# The density of crystals that contain silicon and the search for a match

We look among 14 crystals that contain silicon for a density of 4.17 g/cm³, within 0.20 g/cm³. The density is computed for a single candidate at a time, using SevenNet-0 in SevenNet.

For each candidate, the table shows its known mean atomic mass.

| candidate | mean atomic mass (u) |
|---|---|
| LaPd2Si2 (I4/mmm) | 81.6 |
| TiCo2MoSi2 (Pmc2_1) | 53.0 |
| TiMo2Si2C5 (R3m) | 35.6 |
| SnSiO4 (Pmma) | 35.1 |
| HfTiSi2O8 (Pmmm) | 34.2 |
| Co3RuSi8 (R-3m) | 41.9 |
| Si3PbO8 (Immm) | 35.0 |
| RuSi2 (fluorite) | 52.4 |
| CoPdSiGe (Pm) | 66.5 |
| BeFeNiSi (F-43m) | 37.9 |
| CoNi4Pt3Si8 (Cm) | 69.0 |
| Ba2SiN2Cl2 (C2/m) | 57.4 |
| WSiC2 (Cm) | 59.0 |
| SiO2 (P4_12_12) | 20.0 |

Earlier results give a useful hint, at least for crystals that contain silicon. The mean atomic masses and densities mostly move together. So a candidate with a higher mean atomic mass likely has a higher density.

1. For CoPdSiGe, the first candidate, the density is 7.93 g/cm³.
2. Too high. Si3PbO8 has a lower mean atomic mass, namely 35.0 u, so it comes next. It gives 6.01 g/cm³.
3. That is too high. So the next crystal should have a lower mean atomic mass. We pick SiO2, with 20.0 u. It gives 2.16 g/cm³.
4. A linear estimate puts the ideal mean atomic mass at about 27.8 u. Among those left, HfTiSi2O8 is nearest with 34.2 u. It gives 5.70 g/cm³.

So the search comes up empty. The wanted mean atomic mass should sit between 20.0 u and 34.2 u. That follows from the results so far and from the rule that guided the search. But none of the remaining candidates lies in that range. The closest was HfTiSi2O8, with 5.70 g/cm³.